The target is a minimum direct gap of 1.69 eV, within 0.04 eV. The candidates are 11 crystals that contain tungsten. They are calculated one after the other with r2SCAN in GPAW. The geometries used here were relaxed with rev-vdW-DF2 first.

The table lists the mean atomic mass of each candidate, which is already known:

```
candidate   structure  mean atomic mass (u)
WMoTe4           C2/m                131.70
W2SeS3             Cm                 90.47
WS2          P6_3/mmc                 82.65
WMoTe2Se2          Cm                115.49
W2Se3S           P3m1                106.11
WMoTe2S2         P3m1                 99.85
W3MoTe2Se6      P-6m2                114.71
WTeSe           P-3m1                130.14
WMoTe2Se2          Pm                115.49
WTeSe          P6_3mc                130.14
WMoS4           P-6m2                 68.01
```

Earlier work on crystals that contain tungsten links mean atomic mass to minimum direct gap. A higher mean atomic mass mostly comes with a smaller minimum direct gap. The choice of candidates follows this.

1. The first candidate is WS2. Its minimum direct gap comes out at 1.93 eV.
2. The result is above the target, so we pick a crystal with a higher mean atomic mass. This is WMoTe2S2, with 99.85 u. It yields 1.34 eV.
3. A straight line through the two latest results hits the target at a mean atomic mass of roughly 89.65 u. The best match left is W2SeS3 with 90.47 u. Its value is 1.70 eV.

This crystal is the one we were looking for. The search ends after three runs.